For WO3 (ReO3 type), we search for the biaxial strain in the (001) plane that brings the band gap to 0.533 eV, within 0.008 eV. Each run uses PBE in GPAW. Only the settings 0, +1, +2 and +3 % are available for a run, and the search stays within them.

The first run, at 0 %, gives 0.587 eV. The search starts at the end of the available range, but the value there is too high. As a result, every remaining candidate lies on one side, and +1 % comes next. It yields 0.532 eV. The search ends here, since the result matches 0.533 eV within the tolerance.